# Setting the density of LaInN2 (P4/mmm) by variation of pressure

Task: find the pressure at which LaInN2 (P4/mmm) has a density of 7.456 g/cm³ (tolerance 0.030 g/cm³). Calculations are run with PBEsol in Quantum ESPRESSO 7.5. Calculations can be carried out at 0, 3, 6 and 12 GPa and at no other settings.

At 6 GPa, 7.757 g/cm³ is obtained.

The value so far is too high. Since pressure raises the density, the next setting was taken on the side this indicates: 0 GPa, which gave 7.444 g/cm³. This meets the target of 7.456 g/cm³ within the tolerance. No further runs were made.